Among 11 crystals of space group P3m1, we looked for a crystal whose effective electron mass came to 1.570 mₑ, to within 0.020 mₑ, running PBE in Quantum ESPRESSO for one candidate at a time. Earlier calculations had already given us the minimum direct gap of all the candidates. They are listed here.

| candidate | minimum direct gap (eV) |
|---|---|
| YAl3B2N6 | 2.5 |
| Ti3Pt3SiGe2 | 1.3 |
| Ca2Zn2SeS3 | 1.6 |
| CuBiO2 | 0.9 |
| B3BiSbAs | 0.4 |
| ZnHgS2 | 0.3 |
| CaBe2CS | 2.2 |
| Zn7HgS8 | 1.5 |
| ZnSiN2 | 0.7 |
| Sc3Al3Ga2N8 | 2.6 |
| Ga2InAsP2 | 0.4 |

The choice was guided by earlier results for crystals of space group P3m1, where those with a larger minimum direct gap mostly also had a larger effective electron mass.

Our first calculation was for ZnHgS2 and gave an effective electron mass of 0.059 mₑ.

The value was too low. Next came YAl3B2N6, a crystal with a larger minimum direct gap (2.5 eV), and it gave 1.574 mₑ.

So this was the crystal we had been looking for.